Which of 12 point defects in crystals that contain nickel has a maximum gap near the Fermi level of 0.62 eV, within 0.04 eV? The maximum gap near the Fermi level is calculated with PBE in VASP, one candidate at a time. For each candidate, the distance to the site's neighbours comes from earlier calculations. They are listed below.

```
candidate	crystal structure	defect	mean distance to neighbours (Å)
Ti2CdNiO6	R3	Ag-doped, cell of 40 atoms	2.3371
HfTiNi2Sn2	Pmn2_1	Bi-doped, cell of 24 atoms	2.9048
K2NiAs2	C2/c	Cu-doped, cell of 30 atoms	2.4897
MnNiCl4	Cmmm	Au-doped, cell of 24 atoms	2.6114
NiN2O6	Pa-3	Si-doped, cell of 36 atoms	1.5728
ScNiSb	half-Heusler	Si-doped, cell of 24 atoms	2.5584
NiWO4	P2/c	Ga-doped, cell of 24 atoms	2.0194
Ti2MnNiO6	R3	Cr-doped, cell of 40 atoms	2.0240
HfNiSi	I-4m2	Ge-doped, −0.75% biaxial strain in the (001) plane, cell of 24 atoms	2.5260
HfNiSn	half-Heusler	Sb-doped, cell of 24 atoms	2.6304
K2NiF4	I4/mmm	Mg-doped, cell of 28 atoms	2.0149
TiNiSn	I-4m2	Cu-doped, +0.75% biaxial strain in the (001) plane, cell of 24 atoms	2.6262
```

For point defects in crystals that contain nickel, the distance to the site's neighbours and the maximum gap near the Fermi level tend to move in opposite directions. Earlier results show that a larger distance to the site's neighbours mostly means a smaller maximum gap near the Fermi level. The search follows that hint.

The first candidate is Bi-doped HfTiNi2Sn2. Its maximum gap near the Fermi level comes out at 0.40 eV.

This is below the target. A candidate with a smaller distance to the site's neighbours should help, and Sb-doped HfNiSn has one, at 2.6304 Å. Its result is 0.40 eV.

The result falls short. We turn to a crystal with a smaller distance to the site's neighbours: Cu-doped K2NiAs2, at 2.4897 Å. Its result is 0.24 eV.

The guide misleads here. The result for Cu-doped K2NiAs2 moved away from the target, showing that the distance to the site's neighbours is not everything. We keep going. Since the value lies below the target, we turn to a crystal with a smaller distance to the site's neighbours, namely Ga-doped NiWO4 with 2.0194 Å, and obtain 0.62 eV.

The result falls within the tolerance. This is the crystal the search set out to find.